### Finding the biaxial strain in the (100) plane that gives CsKIBr (P4mm) a chosen density

In this part I wanted to find out at which biaxial strain in the (100) plane the density of CsKIBr (P4mm) reaches 3.274 g/cm³, within 0.008 g/cm³. To answer this I ran calculations with PBEsol in CP2K 2026.2. Only -2, -1, 0, +1 and +2 % could be used as settings in my runs.

I began with a run at 0 %, which gave 3.311 g/cm³. Because stretching a crystal usually lowers its density, and my value was too high, I tried +2 % next and obtained 3.235 g/cm³. The straight line through the two most recent points meets the target at about +1.0 %, so I chose +1 % as the nearest possible setting. This gave 3.272 g/cm³. That is close enough to the target of 3.274 g/cm³, and the search ended after three runs.

The table below lists all of my runs in the order I made them.

\begin{tabular}{lr}
\hline
strain (\%) & density (g/cm³) \\
\hline
0 & 3.311 \\
2 & 3.235 \\
1 & 3.272 \\
\hline
\end{tabular}